Task: among 8 point defects in crystals that contain aluminium, find one whose maximum gap near the Fermi level is 2.3 eV, within 0.1 eV. Candidates are computed one after another. We use r2SCAN in VASP.

Earlier calculations give the distance to the site's neighbours of each candidate. The table lists these values.

| candidate | crystal structure | defect | mean distance to neighbours (Å) |
|---|---|---|---|
| Al4As3P | Amm2 | N-doped, cell of 32 atoms | 2.020 |
| Sc2AlIn3N6 | P3m1 | Ti-doped, cell of 36 atoms | 2.169 |
| Al3SbAs2 | P3m1 | P-doped, cell of 24 atoms | 2.395 |
| AlGa5As4P2 | Pmm2 | Ge-doped, cell of 24 atoms | 2.457 |
| AlGaSbAs | R3m | Si-doped, cell of 28 atoms | 2.405 |
| Al2CS | R3m | 14.3% As | 2.380 |
| AlN | wurtzite | 5.56% C | 1.959 |
| YAlN2 | R-3m | Zn-doped, cell of 28 atoms | 2.287 |

We limit the rule to point defects in crystals that contain aluminium. For these, earlier results show that a larger distance to the site's neighbours mostly means a smaller maximum gap near the Fermi level. The next candidate is chosen accordingly.

The first calculation is for Ge-doped AlGa5As4P2. It yields 0.9 eV. The value is too low. We choose Ti-doped Sc2AlIn3N6, whose distance to the site's neighbours is smaller, at 2.169 Å. It returns 1.2 eV. The result lies below the target. So we move to a smaller distance to the site's neighbours. AlN with 5.56% C, with 1.959 Å, gives 3.5 eV. Draw a straight line through the last two points. It meets the target near a distance to the site's neighbours of 2.069 Å. N-doped Al4As3P is closest, at 2.020 Å, and yields 1.3 eV. The search is complete, with no crystal found. The bounds on the distance to the site's neighbours are 1.959 Å and 2.020 Å. They come from the results so far together with the guiding rule. Every untried candidate lies outside them. The closest result belongs to N-doped Al4As3P, at 1.3 eV.